Which of 10 crystals of space group P-6 has a maximum zone-centre phonon frequency without LO shift of 242.05 cm⁻¹, within 20.00 cm⁻¹? The maximum zone-centre phonon frequency without LO shift is calculated for one candidate at a time with PET-OMat-S in UPET. For each candidate, the bulk modulus is already known from earlier calculations:

```
candidate    bulk modulus (GPa)
Ta2VC3                    246.9
TaVCN                     277.9
HfMoN2                    273.8
HfWN2                     282.5
HfCrN2                    227.3
TiTaN2                    256.7
Ni3Ir3Si2Ge               220.1
Ca3Ag3AsP2                 63.6
Ca3Ag3BiP2                 54.9
ZrTa2N3                   269.1
```

For crystals of space group P-6, earlier results suggest that the maximum zone-centre phonon frequency without LO shift is mostly higher where the bulk modulus is higher. The choice of candidates follows this trend. Starting with Ta2VC3, the maximum zone-centre phonon frequency without LO shift comes out at 762.22 cm⁻¹. The result is above the target. The next candidate, Ca3Ag3AsP2, has a lower bulk modulus of 63.6 GPa and gives 240.69 cm⁻¹. This crystal is the one that was looked for, so the search ends after two runs.